**Setting the mean nearest-neighbour distance of PtSb (NiAs type) through adjustment of the thickness of a film with (10-10) faces**

The aim is to find the thickness of a film with (10-10) faces at which the mean nearest-neighbour distance of PtSb (NiAs type) reaches 2.7211 Å, to within 0.0020 Å. This is answered with PBE calculations in VASP 6.6.1. Runs may be carried out at 3.7, 7.3, 11 and 14.6 Å, and at no other settings.

Starting at 11 Å yields 2.7476 Å. The value is too high. With only one point there is no indication of direction, so a second run follows at 14.6 Å, giving 2.7541 Å. That moved away from the target, so the search turns round to 7.3 Å, giving 2.7319 Å. The last step went the right way but not far enough, so the next run is at 3.7 Å, further on. It gives 2.7207 Å. The target is reached to within tolerance, and the search ends.